Among 11 crystals of space group Pca2_1, one with a band gap of 3.56 eV is wanted. Results within 0.20 eV count as a match. The band gap comes from PBEsol calculations in Quantum ESPRESSO 7.5, done for one candidate after another.

Each candidate has a known mean atomic mass. These values are given below.

```
candidate,mean atomic mass (u)
ScAlN2,25.0
ZrSe2,83.1
LiSnNO,38.9
MnTeS,71.5
GaAlN2,31.2
IrSbS,115.3
LiSiNO,16.3
ZrS2,51.8
LiGeNO,27.4
ZrO2,41.1
CdSnO3,55.8
```

Earlier results for crystals of space group Pca2_1 show a trend. Those with a higher mean atomic mass mostly have a smaller band gap. We use this to guide the choice.

The first crystal to be calculated is LiSnNO. It gives 1.53 eV.

The value lies below the target. A crystal with a lower mean atomic mass is therefore next. This is LiSiNO, at 16.3 u. The result is 5.38 eV.

From the last two results, a straight line points to a mean atomic mass near 27.0 u. Among those left, LiGeNO has the closest value, 27.4 u. The calculation gives 3.45 eV.

The result lies within the tolerance. This crystal is the answer, found after three runs.